## Matching a prescribed Debye temperature within a set of crystals of three elements

One at a time, 15 crystals of three elements are calculated with PBEsol in the unnamed plane-wave code until one gives a Debye temperature of 717.5 K within 10.0 K.

From earlier calculations, the volume per atom of every candidate is already known and is given in the following table.

```
candidate,volume per atom (Å³)
ZrHfSe4 (P2_1/m),22.4
LaGa3Pt (I4mm),19.6
SiCO4 (C222_1),10.2
TaNbC2 (P-4m2),13.8
RbGaTe2 (P6_3/mmc),31.6
Si2SnC (P31m),17.2
FeNiSb (half-Heusler),15.9
AlGaIr2 (P4/mmm),13.6
Nb2CoSi2 (Immm),13.9
MgScGe (P6_3/mmc),18.6
PtIrMo6 (Pm-3),15.2
NiCu2Pt (I4/mmm),12.1
MgGa3Ni4 (R-3m),12.2
Na6MnCl8 (Fm-3m),23.1
TaNbN2 (P-6),11.2
```

The choice of candidates relies on a trend from earlier results for crystals of three elements: a larger volume per atom mostly goes with a lower Debye temperature.

The first candidate, ZrHfSe4, gives a Debye temperature of 252.7 K. Since the value is too low, SiCO4 is tried next, having a smaller volume per atom of 10.2 Å³. It yields 712.1 K. This identifies the crystal sought, which concludes the search.